The question is which biaxial strain in the (100) plane brings the volume per atom of RbK5Cl6 (C2/m) to 31.473 Å³, within 0.030 Å³. Calculations with PBEsol in VASP answer it. Runs are possible only at 0, +0.75, +1.5 and +2.25 %.

First setting: 0 %. Result: 31.249 Å³. So far the result is too low. Since stretching a crystal usually gives it more volume, the next setting is +1.5 %. It gave 31.669 Å³. A straight line through the last two results points to roughly +0.80 %. The next run uses +0.75 %, the nearest setting. It yields 31.463 Å³. The value falls inside the tolerance. The search took three runs in all.